## A search through crystals that contain magnesium for a wanted mean nearest-neighbour distance

The question in this part is which of 11 crystals that contain magnesium has a mean nearest-neighbour distance of 2.13 Å, within 0.04 Å, where the mean nearest-neighbour distance is calculated for one candidate at a time with r2SCAN+D4 in the unnamed code.

Since the mean atomic mass is already available for every candidate, it is given in the following table.

| candidate | structure | mean atomic mass (u) |
|---|---|---|
| MgS | NiAs type | 28 |
| CaMg2As2 | P-3m1 | 48 |
| Mg2SiO4 | spinel | 20 |
| Mg2TeSe | P4/mmm | 64 |
| MgSiO3 | Cmcm | 20 |
| MgZnCd2Te4 | Pm | 103 |
| MgCu2SiS4 | Pmn2_1 | 38 |
| CaMgO4 | P2_1/c | 21 |
| Mg3ZnO4 | Cmmm | 25 |
| Ca2MgN2 | Cc | 26 |
| MgZnO2 | P-3m1 | 30 |

For crystals that contain magnesium, earlier results indicate that a higher mean atomic mass usually goes together with a larger mean nearest-neighbour distance. This helped in deciding which candidate to try. The first candidate is MgSiO3, whose mean nearest-neighbour distance comes out as 1.84 Å. Because the last result is too low, MgZnO2 was taken next, as its mean atomic mass of 30 u is higher, and the calculation gives 2.11 Å. As this falls within the allowed deviation from 2.13 Å, this crystal is the one that was sought, and the search stopped here.